**Finding the share of Ga replaced by In that gives AlGa3O6 (Cm) the wanted lattice parameter b**

Goal: find the share of Ga replaced by In at which the lattice parameter b of AlGa3O6 (Cm) is 3.11 Å, give or take 0.01 Å. The calculations are done with PBEsol in VASP 6.6.1. The available settings are 0, 33.3, 66.7 and 100 %, and no others can be run.

Our first run is at 0 %, with a result of 3.02 Å. With the first run at one end of the range and its value too low, the remaining choices all lie on one side. Running 66.7 % gives 3.20 Å. From a straight line through the last two points, the target should be at roughly 33 %. At 33.3 %, the nearest setting, we get 3.11 Å. With 3.11 Å at 33.3 %, we are within range of 3.11 Å. The search needed three runs.